The question is which of 13 crystals that contain oxygen has a maximum zone-centre phonon frequency without LO shift of 800 cm⁻¹, within 10 cm⁻¹. The maximum zone-centre phonon frequency without LO shift is calculated with MACE-MPA-0 in MACE, one candidate at a time. The table lists the known mean atomic mass of each candidate.

| candidate | structure | mean atomic mass (u) |
|---|---|---|
| YScV2O6 | P-3m1 | 33.17 |
| LiAsO3 | R-3c | 25.97 |
| CsAlSO | Pmm2 | 51.99 |
| Al3InO6 | R3 | 29.18 |
| Sr3Hf2TaO9 | P4/mmm | 62.99 |
| LaYGa2O6 | I-42m | 46.33 |
| Li2GaBiO4 | P-3m1 | 44.57 |
| MgZn6O7 | Imm2 | 37.76 |
| ScAgSO | P3m1 | 50.22 |
| LaScIn2O6 | R32 | 50.95 |
| Li2SeO4 | Cmcm | 22.41 |
| CaLi2Si2O6 | R-3 | 18.74 |
| ZnTe2O5 | Pbcn | 50.07 |

Among crystals that contain oxygen, a higher mean atomic mass mostly goes with a lower maximum zone-centre phonon frequency without LO shift. Earlier results show this. The search uses it as a guide. The search starts with ZnTe2O5. The calculated maximum zone-centre phonon frequency without LO shift is 751 cm⁻¹. Too low. The next pick is LaYGa2O6, whose mean atomic mass is lower, at 46.33 u. It gives 698 cm⁻¹. The step to LaYGa2O6 went the wrong way. The mean atomic mass is therefore not the only factor. Since the value is too low, YScV2O6 follows. Its mean atomic mass of 33.17 u is lower. The calculation gives 582 cm⁻¹. With YScV2O6, the value moved the wrong way. So the mean atomic mass alone does not decide the outcome. Since the value is too low, CaLi2Si2O6 follows. Its mean atomic mass of 18.74 u is lower. The calculation gives 1035 cm⁻¹. A linear estimate from the last two results gives a mean atomic mass of about 26.23 u. The closest remaining candidate is LiAsO3, with 25.97 u. Its result is 805 cm⁻¹. This crystal matches the target of 800 cm⁻¹. The search is complete after five runs.